Here is how I searched the 12 crystals that contain potassium for one with a band gap of 4.863 eV, to within 0.200 eV. Each band gap was calculated separately with PBE in CP2K. Before these calculations, the structures were relaxed with r2SCAN. I started from the known mean atomic mass of each candidate, listed in the table below.

| candidate | structure | mean atomic mass (u) |
|---|---|---|
| KLaTi2O6 | P4/mmm | 37 |
| K3NaTe2O6 | P-3 | 41 |
| KHf2BiSe6 | P4/mmm | 108 |
| K3ScCl4F2 | I4/mmm | 34 |
| KSbS2 | C2/c | 56 |
| KNb2CuO6 | R32 | 38 |
| KBa4Sb3O | I4/mcm | 108 |
| K2SiF6 | Fm-3m | 24 |
| KLaHfTiO6 | F-43m | 50 |
| K2TiF6 | P-3m1 | 27 |
| KAlSiO4 | P6_3 | 23 |
| KSrCO3F | P-6m2 | 29 |

For crystals that contain potassium, earlier results show the mean atomic mass and band gap mostly move in opposite directions: where the mean atomic mass is higher, the band gap is mostly smaller. That guided the choice. My first choice was KLaHfTiO6, and its band gap turned out to be 2.293 eV. That is too low, so next I took a crystal with a lower mean atomic mass: KAlSiO4, whose mean atomic mass is 23 u. It gave 4.726 eV. That makes this crystal the one being looked for, and the search stops here.